Our aim is to find the share of Zr replaced by Sc at which ZrB2 (P6/mmm) has a bulk modulus of 233.5 GPa, within 3.0 GPa. To this end we carry out a series of PBEsol calculations in VASP 6.6.1. The only settings at which we can run the calculation are 0, 33.3, 66.7 and 100 %.

At 100 %, the first calculation gives a value of 200.5 GPa.

A value that is too low at an end of the range tells us which way to go, since settings exist on one side only. The next step is 66.7 %, and this run gives 217.2 GPa.

Fitting a straight line to the last two points, we expect the target at about 34 %, so the next run is at 33.3 %, the nearest available setting. It yields 234.6 GPa.

That falls within the tolerance, so no further runs are needed, and the search is complete after three runs.

It is helpful to see the whole sequence at once, so the table below gives each run described above in the order in which it was carried out.

```
share replaced (%)  bulk modulus (GPa)
100                              200.5
66.7                             217.2
33.3                             234.6
```